The biaxial strain in the (001) plane is sought at which Ti3WSi3Ge (Pm) has a mean nearest-neighbour distance of 2.6295 Å within 0.0006 Å. Each run is a PBE calculation in VASP 6.6.1. Calculations are available only at -1.2, 0, +1.2 and +2.4 %.

The first run, at 0 %, gives 2.6314 Å. Too high. One run gives no direction, so a second is made at +2.4 %: 2.6238 Å. The target lies between the results at 0 % and +2.4 %, so the next run is at +1.2 %, between them. It gives 2.6283 Å. No setting meets the tolerance. The target 2.6295 Å lies between the results for 0 % and +1.2 %, but neither is close enough. The nearest is +1.2 %, with 2.6283 Å. Linear interpolation reaches the target at about +0.7 %.